At which biaxial strain in the (001) plane does the volume per atom of Bi5SbTe5Se4 (Cm) come to 30.42 Å³, within 0.04 Å³? This was answered with SevenNet-l3i5+D3(BJ) calculations in SevenNet. Runs were possible only at -2.4, -1.2, 0, +1.2 and +2.4 %.

At 0 %, the first run gave 30.90 Å³. The last value came out too high. As stretching a crystal usually gives it more volume, the appropriate side was clear, and -2.4 % produced 30.40 Å³.

As this lay within the tolerance, the search stopped here, having used two runs. Interpolating between runs, exactly 30.42 Å³ would have been reached at about -2.30 %.